We want the biaxial strain in the (0001) plane at which WMoSe2S2 (P3m1) has a minimum direct gap of 1.139 eV. A deviation of up to 0.020 eV is acceptable. The calculations use PBE+D3(BJ) in the unnamed code. The allowed settings are -2, -1, 0 and +1 %, and no others.

Step 1: run at 0 %. The value is 1.036 eV.

This is too low. One run alone does not tell us which way to go, so we try −1 %. It gives 1.149 eV.

The value matches the target within the tolerance. The search is complete after two runs.

The exact target of 1.139 eV would correspond, by interpolation, to about −0.91 %.